Identifying, among crystals that contain tantalum, a crystal with a given entropy at 298 K

To find which of 14 crystals that contain tantalum reaches an entropy at 298 K of 34.3 J/(K·mol of atoms) to within 0.8 J/(K·mol of atoms), candidates were calculated in turn using PET-OMAD-S as implemented in UPET 0.3.1. The mean nearest-neighbour distance of each candidate is known from earlier calculations and is listed in the following table.

| candidate | mean nearest-neighbour distance (Å) |
|---|---|
| TaInO4 (P2/c) | 1.965 |
| TaNbW2 (F-43m) | 2.778 |
| TiTaW2 (Pmmm) | 2.752 |
| Zr2TaC2N (P-3m1) | 2.264 |
| Hf2TaC2N (P-3m1) | 2.247 |
| YTaS4 (P2/c) | 2.429 |
| TaMo3 (Fm-3m) | 2.738 |
| YTaO4 (P2/c) | 1.975 |
| Ta3Au (Pm-3n) | 2.664 |
| TiTaNb2 (Heusler) | 2.819 |
| TaCo2Ir (P4/mmm) | 2.608 |
| TaW2Mo (Pmmm) | 2.743 |
| TaPdSi (Pnma) | 2.484 |
| TiTaN2 (P-3m1) | 2.153 |

Earlier results for crystals that contain tantalum show that those with a larger mean nearest-neighbour distance mostly have a higher entropy at 298 K, and this trend guided the choice.

The search begins with TaMo3, which gives 30.1 J/(K·mol of atoms).

The result lies below the target, and the search moves to a larger mean nearest-neighbour distance. For TiTaNb2 (2.819 Å) the calculation yields 38.7 J/(K·mol of atoms).

A linear estimate from the two latest results places the target near a mean nearest-neighbour distance of 2.778 Å. The nearest remaining crystal is TaNbW2 (2.778 Å), which yields 34.6 J/(K·mol of atoms).

This crystal is therefore the one that was sought, and the search ended there.